The question is at which share of B replaced by Ga the lattice parameter a of BAs (zinc blende) equals 5.07 Å, to within 0.05 Å. It is answered by PBE calculations carried out in GPAW 26.7.0. Runs are available only at the following settings: 0, 25, 75 and 100 %.

Starting at 75 %, the result is 5.53 Å. The value is too high, and the direction of change is not yet known. A second run at 100 % gives 5.77 Å. Assuming a linear dependence between the last two runs gives 27 %. The closest setting available, 25 %, yields 5.07 Å. This value lies within the tolerance around the target of 5.07 Å, so the search stops here.